### Search for the pressure that gives NiSi2 (fluorite) a target maximum zone-centre phonon frequency without LO shift

The question is at which pressure the maximum zone-centre phonon frequency without LO shift of NiSi2 (fluorite) reaches 353 cm⁻¹, within 1 cm⁻¹. Calculations with LDA in VASP 6.6.1 answer it. Runs are possible only at the following settings: 0, 2, 4, 6 and 8 GPa.

The first setting is 0 GPa. It yields 334 cm⁻¹.

Step one took the extreme setting. The value came out too low. This leaves settings on a single side. 2 GPa is chosen next. The result is 341 cm⁻¹.

By a straight line through the last two points, the target lies near 5.4 GPa. 6 GPa is the nearest setting available. It yields 356 cm⁻¹.

One result is above the target and one below, at 2 GPa and 6 GPa. The next setting, 4 GPa, lies between them. It gives 349 cm⁻¹.

The search ends without a match. The target, 353 cm⁻¹, falls between the results for 4 GPa and 6 GPa. These two settings are adjacent. Neither lies within the tolerance. The best result is 356 cm⁻¹, obtained with 6 GPa. Interpolating linearly gives about 5.1 GPa.